## Searching among crystals of space group R3m for a crystal with a prescribed volume per atom

Which of 11 crystals of space group R3m has a volume per atom of 28.6 Å³, to within 0.7 Å³? To answer this, the volume per atom is calculated candidate by candidate with rev-vdW-DF2, using CP2K. The table below gives the known mean atomic mass of all candidates.

| candidate | mean atomic mass (u) |
|---|---|
| ScGeSbTe4 | 107.11 |
| Si3Ge7 | 59.27 |
| GeSb2Te4 | 118.08 |
| SiGeP2 | 40.67 |
| InAlSb2 | 96.33 |
| TiVCN | 31.21 |
| GaInN2 | 53.14 |
| GaBiTeSe2 | 112.85 |
| WTeS | 114.50 |
| Ga2TeSe2 | 85.00 |
| GePbP2 | 85.44 |

In earlier results for crystals of space group R3m, those with a higher mean atomic mass have mostly shown a larger volume per atom too, and the selection of candidates relies on this.

The first candidate is ScGeSbTe4, for which the volume per atom comes out as 30.9 Å³. Because the last result is too high, we move to InAlSb2, whose mean atomic mass of 96.33 u is lower. The calculation yields 33.2 Å³. Against the expectation, the value for InAlSb2 lies further from the target, which shows that the mean atomic mass does not determine the outcome by itself. We proceed with the search. To bring the value down toward the target, a crystal with a lower mean atomic mass is chosen next: Ga2TeSe2, at 85.00 u, which gives 24.2 Å³. The straight line through the last two results hits the target near 90.54 u in mean atomic mass. Of the crystals left, GePbP2 is nearest, with 85.44 u. It comes out at 28.8 Å³. The crystal therefore matches the target within the tolerance and is the one the search was looking for.